Which of 12 crystals of two elements has an elastic constant C44 of 13.77 GPa, to within 2.00 GPa? To answer this, the elastic constant C44 is calculated for one candidate at a time, with SevenNet-0 in SevenNet 0.13.0. For each candidate, the mean nearest-neighbour distance is already known from previous calculations. These values are collected below.

| candidate | mean nearest-neighbour distance (Å) |
|---|---|
| WO3 (P4/nmm) | 1.887 |
| ThSn3 (Cu3Au type) | 3.366 |
| ZnCu (CsCl type) | 2.564 |
| Co2Mo (cubic Laves) | 2.486 |
| Al2Pt (antifluorite) | 2.576 |
| Mg2Au3 (P-3m1) | 2.775 |
| FeNi2 (I4/mmm) | 2.443 |
| In2Pd (R3m) | 2.778 |
| AlCo (P2_13) | 2.425 |
| CuRu (P4/mmm) | 2.589 |
| Nb7Cu6 (R-3m) | 2.583 |
| SnO2 (rutile) | 2.092 |

The choice is guided by earlier results for crystals of two elements, in which those with a larger mean nearest-neighbour distance mostly have a lower elastic constant C44.

1. The search begins with In2Pd, for which the calculation gives 5.17 GPa.
2. The result is below the target. We therefore move to a smaller mean nearest-neighbour distance and take Nb7Cu6 (2.583 Å), which gives 37.72 GPa.
3. From the last two results, a straight line suggests a mean nearest-neighbour distance of about 2.726 Å. The remaining candidate closest to this is Mg2Au3 (2.775 Å), giving 14.24 GPa.

This crystal meets the requirement, and the search is complete.